Selection from crystals of space group Imm2 that contain arsenic by band gap

Among 12 crystals of space group Imm2 that contain arsenic, a crystal with a band gap of 2.079 eV, within 0.030 eV, is sought. Each candidate is calculated in turn with PBE0@PBE using GPAW 26.7.0. All structures were relaxed with r2SCAN before these calculations.

The mean atomic mass of each candidate is already known and is listed below.

| candidate | mean atomic mass (u) |
|---|---|
| B3As2N | 32.71 |
| GaB2As3 | 52.68 |
| In2BAsP2 | 62.89 |
| GaIn2AsP2 | 72.71 |
| AlIn2As3 | 80.23 |
| AlGa2SbAs2 | 73.01 |
| B5As2P3 | 29.68 |
| B3Sb2As | 58.48 |
| Al2In3Sb4As | 96.04 |
| B3SbAs2 | 50.67 |
| AlGa4As5 | 68.05 |
| B3As2P | 35.54 |

Among crystals of space group Imm2 that contain arsenic, those with a higher mean atomic mass have mostly had a smaller band gap in earlier results, and the search uses this as a guide.

For GaIn2AsP2, the first candidate, the band gap comes out as 1.826 eV.

With the result too low, the search turns to a lower mean atomic mass. B3Sb2As, with 58.48 u, gives 1.925 eV.

Drawing a straight line through the two latest results gives a mean atomic mass of roughly 36.34 u. Among the candidates left, B3As2P (35.54 u) is closest and gives 2.476 eV.

From a straight line through the last two results, the target corresponds to a mean atomic mass of about 52.07 u. The nearest candidate left is GaB2As3, with 52.68 u. It gives 1.791 eV.

Linear estimation from the last two results places the target near a mean atomic mass of 45.47 u. The closest remaining candidate is B3SbAs2, at 50.67 u, which gives 2.096 eV.

The search ends here, since this crystal meets the target within the tolerance.